**Searching among films with (010) faces that contain oxygen for a target electron affinity**

Among 14 films with (010) faces that contain oxygen, the aim is to find one with an electron affinity of 3.95 eV, within 0.20 eV, calculating one candidate at a time with PBEsol in SIESTA 5.4.2. Relaxed structures were taken from a prior step with PBE. Listed in the following table is the band gap of each candidate, as obtained in earlier calculations.

| candidate | crystal structure | film | band gap (eV) |
|---|---|---|---|
| HfSiO4(010) | Cmmm | 6.6 Å | 1.950 |
| Sc2TiSiO7(010) | Cm | 13.1 Å | 3.700 |
| TiSiO4(010) | Cmmm | 12.7 Å | 1.056 |
| GeSnO4(010) | P2_1/c | 7.0 Å | 1.501 |
| ZrHfO4(010) | Pc | 5.1 Å | 3.300 |
| Ta2O5(010) | Pmmn | 19.7 Å | 0.868 |
| TiO2(010) | Pbca | 9.3 Å | 2.586 |
| ZrTiO4(010) | P2_12_12 | 10.3 Å | 2.874 |
| TaNbO5(010) | Cm | 3.9 Å | 2.604 |
| YTaO4(010) | C2/c | 16.6 Å | 3.449 |
| SiGeO4(010) | P2_1/c | 6.6 Å | 2.732 |
| In2O3(010) | Pbcn | 5.6 Å | 0.552 |
| Li2ZrO3(010) | C2/c | 13.6 Å | 2.789 |
| Mg3CdO4(010) | C2/m | 6.2 Å | 0.929 |

For films with (010) faces that contain oxygen, earlier results indicate that a larger band gap usually comes with a smaller electron affinity. The search uses this as a guide.

Starting with Ta2O5(010), the calculation gives 4.65 eV. Next comes GeSnO4(010), chosen for its larger band gap of 1.501 eV because the last result was too high, and it yields 6.41 eV. With GeSnO4(010), the result departs from the target rather than approaching it, so band gap does not account for everything. The search proceeds. Next comes YTaO4(010), chosen for its larger band gap of 3.449 eV because the last result was too high, and it yields 3.52 eV. A straight line through the last two results puts the target at a band gap of about 3.159 eV. Of the candidates left, ZrHfO4(010) comes nearest at 3.300 eV, and it gives 3.77 eV. The tolerance is satisfied, which identifies this crystal as the one the search was looking for.